I ask at which strain along [110] under uniaxial stress the density of ZrHfO4 (P-4m2) reaches 7.97 g/cm³, within 0.01 g/cm³, and answer it with PBE calculations in Quantum ESPRESSO 7.5. The available settings are limited to 0, +1, +2 and +3 %. No other settings can be run.

The first run, at 0 %, gives 8.08 g/cm³. Because stretching a crystal usually lowers its density, a value that is too high tells me which side to search. I choose +1 % and obtain 8.03 g/cm³. A straight line through the last two runs reaches the target at about +2.2 %. The nearest setting available is +2 %, which gives 7.97 g/cm³. With this value inside the tolerance, the search is complete after three runs.